We have 8 crystals that contain arsenic and want the one whose longitudinal speed of sound is 4.6 km/s, give or take 0.1 km/s. Each candidate is calculated separately with r2SCAN+SOC in the unnamed plane-wave code.

The volume per atom of every candidate is available from previous calculations, listed below.

| candidate | volume per atom (Å³) |
|---|---|
| Ga4SbAsP2 (R3m) | 22.9 |
| GaInBiAs (R3m) | 30.3 |
| Ga3In2As5 (C2) | 24.9 |
| In4SbAsP2 (R3m) | 28.7 |
| GaInSbAs (R3m) | 28.7 |
| Ga7Sb3As4 (R3) | 25.2 |
| Sr3BiAs (Pm-3m) | 40.2 |
| Al4SbAsP2 (R3m) | 23.2 |

For crystals that contain arsenic, previous results suggest that the volume per atom and the longitudinal speed of sound tend to move in opposite directions. So a candidate with a larger volume per atom is likely to have a lower longitudinal speed of sound. For GaInSbAs, the first one tried, the longitudinal speed of sound is 4.2 km/s. We are below the target, so I chose Ga7Sb3As4, which has a smaller volume per atom (25.2 Å³). The calculation gives 4.7 km/s. So this crystal is the one, found after two runs.